The search concerns ZrB2 (P6/mmm) and asks which biaxial strain in the (11-20) plane brings its volume per atom to 9.838 Å³, within 0.020 Å³. The answer is obtained from PBE calculations in GPAW 26.7.0. Calculations are available only at -2.4, -1.6, -0.8 and 0 %.

A first calculation at 0 % yields 10.241 Å³. Because stretching a crystal usually gives it more volume, a value that is too high points to -0.8 % as the next setting. This run gives 10.104 Å³.

The last two results, joined by a straight line, point to about -2.35 %. The nearest available setting is used, at -2.4 %, and gives 9.834 Å³. The result meets the target of 9.838 Å³ within the tolerance, so the search stops after three runs.

A complete list of the runs, in the order in which they were made, is given in the table below.

```
strain (%)  volume per atom (Å³)
0                         10.241
-0.8                      10.104
-2.4                       9.834
```